## Finding a suitable band gap among crystals of space group P1

Among 15 crystals of space group P1, we search for one whose band gap equals 2.084 eV to within 0.200 eV. Each candidate is calculated in turn with LAK in VASP. Structural relaxation had been carried out beforehand with r2SCAN, and these structures were used without change. We start from the mean atomic mass of the candidates, which is known and listed here.

```
candidate   mean atomic mass (u)
Cd4Si3GeN8                  44.9
MgZn3Cl8                    42.0
ZrHf3Se8                   104.9
Zr3HfSe8                    90.3
PtPb3P2                    146.4
Cd2GeSnAs4                  89.5
Sc3Al2InN6                  32.3
HfTi7O16                    32.1
TaNbMo2As8                  88.8
PbBiSbS3O3                  75.8
Zn4Si3GeN8                  33.2
HfSi2GeO8                   36.3
Na4Mg2SeS3                  31.6
Co2NiPdSi4                  49.4
Si2GeSnO8                   31.3
```

The choice of candidates is guided by earlier results for crystals of space group P1, in which a higher mean atomic mass usually came with a smaller band gap.

1. We begin with PbBiSbS3O3, for which the calculation gives 0.891 eV.
2. This is too low, so a crystal with a lower mean atomic mass is chosen next: Co2NiPdSi4, with a mean atomic mass of 49.4 u. It gives 0.000 eV.
3. Contrary to the expected tendency, Co2NiPdSi4 lies further from the target. The mean atomic mass alone does not decide the outcome, and we continue. Being below the target, this result leads us to Na4Mg2SeS3, which has a lower mean atomic mass of 31.6 u. The calculation returns 3.293 eV.
4. A straight line through the last two results puts the target at a mean atomic mass of about 38.1 u. Among the remaining candidates, HfSi2GeO8 comes nearest, at 36.3 u, and it gives 4.760 eV.
5. For HfSi2GeO8, the value moved the wrong way despite its mean atomic mass, which shows that other factors play a part. The search goes on. As the value is too high, the next candidate should have a higher mean atomic mass. For Cd4Si3GeN8, with 44.9 u, the calculation gives 2.122 eV.

The search thus ends with this crystal, which matches the target of 2.084 eV within the tolerance. In total it took five runs.